Calculations with PET-MAD-S 1.6, run in UPET 0.3.1, were used to find the share of W replaced by Te that brings the mean nearest-neighbour distance of CrW3O12 (Pmm2) to 1.778 Å, allowing a deviation of 0.003 Å. For this question the available runs cover 0, 33.3, 66.7 and 100 % only.

Starting at 100 %, the calculation gives 1.827 Å. Too high at the extreme setting, so the next run moves inward. At 66.7 % the result is 1.810 Å. A linear estimate from the last two results puts the target near 4 %, so the next run is at 0 %, the closest setting available, and gives 1.766 Å. Taking a straight line through the previous two runs, the target falls at about 18 %, and the closest setting that can be used, 33.3 %, produces 1.776 Å. The value is close enough to the target of 1.778 Å, which ends the search after four runs.